This search asks which of 12 crystals that contain arsenic reaches a band gap of 0.88 eV, within 0.05 eV. The band gap is computed for a single candidate at each step, with RPBE+D3 in GPAW. The crystal structures were relaxed beforehand with PBEsol. The table below gives the known mean atomic mass of each candidate.

| candidate | mean atomic mass (u) |
|---|---|
| AlGa2As3 (I-4m2) | 65.2 |
| Al2AsP (Pm) | 40.0 |
| Al4SbAsP2 (I-4) | 45.8 |
| KSr2AsI2 (P-6m2) | 90.5 |
| GaAlAs2 (R3m) | 61.6 |
| Bi4SbAs3 (R3m) | 147.8 |
| In4SbAs3 (Cm) | 100.7 |
| In2AsP (Pm) | 83.9 |
| Cu4BiAs3S4 (Pm) | 68.0 |
| Al2Ga2SbAsP2 (P-4) | 56.5 |
| Ga4SbAsP2 (I-4) | 67.2 |
| GaSbAs2 (Pm) | 85.3 |

For crystals that contain arsenic, earlier results suggest a simple guide: a higher mean atomic mass usually comes with a smaller band gap. The first candidate is AlGa2As3, with a band gap of 1.04 eV. We need to come down, so we try a higher mean atomic mass: Cu4BiAs3S4 at 68.0 u, which gives 0.00 eV. The value falls short, so we look for a lower mean atomic mass. Ga4SbAsP2 has 67.2 u and gives 0.90 eV. That lies close enough to 0.88 eV, so this is the crystal the search was meant to find.